### Which of the films that contain cadmium reaches the target band gap

We ask which of 12 films that contain cadmium has a band gap of 0.5 eV, within 0.1 eV, and calculate the band gap one candidate at a time with PBEsol in VASP 6.6.1.

Each candidate already has a calculated mean nearest-neighbour distance, shown in the table.

| candidate | crystal structure | film | mean nearest-neighbour distance (Å) |
|---|---|---|---|
| Ga4CdSb4S(11-20) | R3m | 8.6 Å | 2.55 |
| CdHg2Te3(010) | Imm2 | 13.8 Å | 2.78 |
| Cd3Au3Ge2Sn4(10-10) | – | 12 Å, Ge at the surface | 2.74 |
| MnCdTe2(11-20) | P3m1 | 4.5 Å | 2.67 |
| Li3Cd(110) | Fm-3m | 4.7 Å | 2.85 |
| ZnCdSe2(11-20) | R3m | 8.3 Å | 2.46 |
| CdSe(110) | rock salt | 12.0 Å | 2.70 |
| CdHg4S5(100) | Imm2 | 6.2 Å | 2.49 |
| Mg3Zn2CdTe6(10-10) | P31m | 13.4 Å | 2.67 |
| Sr2Cd3O5(001) | – | 12 Å, Sr at the surface | 2.35 |
| Cd3Se2S(010) | Cmc2_1 | 11.0 Å | 2.53 |
| CdPb(11-20) | R-3m | 8.5 Å | 3.13 |

Among films that contain cadmium, a larger mean nearest-neighbour distance mostly goes with a smaller band gap, according to earlier results. The search uses this to pick the next candidate.

For ZnCdSe2(11-20), the first candidate, we obtain a band gap of 1.6 eV. The result exceeds the target. We therefore pick CdHg2Te3(010), whose mean nearest-neighbour distance is larger at 2.78 Å, and obtain 0.6 eV. With this result the search finds its crystal and stops after two runs.